### A search over biaxial strain in the (010) plane for a target density in TiSe5 (Cmcm)

For TiSe5 (Cmcm), we look for the biaxial strain in the (010) plane that gives a density of 5.130 g/cm³, accepting a deviation of 0.020 g/cm³. The runs are done with UPET at the PET-MAD-S 1.6+D3(BJ) level. No settings other than -1.2, 0, +1.2 and +2.4 % can be used for a run.

The first run, at 0 %, gives 5.064 g/cm³. Known from physics: stretching a crystal usually lowers its density. With the current value too low, the search moves to -1.2 % and obtains 5.174 g/cm³. The target of 5.130 g/cm³ is enclosed by the results for -1.2 % and 0 %, two neighbouring settings, but the tolerance is met by neither. The nearer result belongs to -1.2 % and is 5.174 g/cm³. If one joins the two results by a straight line, it crosses the target at about -0.7 %.